# Solution: picking one of the crystals of two elements with a set density

From 13 crystals of two elements, find one with a density of 5.59 g/cm³, to within 0.10 g/cm³. Candidates are calculated singly with PBE+D3(BJ) in SIESTA 5.4.2.

Known in advance is the mean atomic mass of every candidate:

\begin{tabular}{lrr}
\hline
candidate & structure & mean atomic mass (u) \\
\hline
ZnS & R3m & 48.72 \\
LiBr & CsCl type & 43.42 \\
SnS2 & I-42d & 60.94 \\
Na2Te3 & Cmce & 85.76 \\
SiC & zinc blende & 20.05 \\
LiBr & zinc blende & 43.42 \\
Na2Se3 & Cmc2\_1 & 56.58 \\
InSe & R3m & 96.90 \\
MgSe & zinc blende & 51.64 \\
InSb & zinc blende & 118.29 \\
GaSe & P-6m2 & 74.35 \\
CaCl2 & R-3m & 36.99 \\
BeI2 & Ibam & 87.60 \\
\hline
\end{tabular}

Among crystals of two elements, a higher mean atomic mass has mostly gone with a higher density in earlier results, so the search uses this as a guide. Candidate one, Na2Te3, has a density of 4.68 g/cm³. To bring the value up, InSb is taken next, since its mean atomic mass is higher (118.29 u). The result is 5.53 g/cm³. This is the crystal that was looked for, so the search ends here.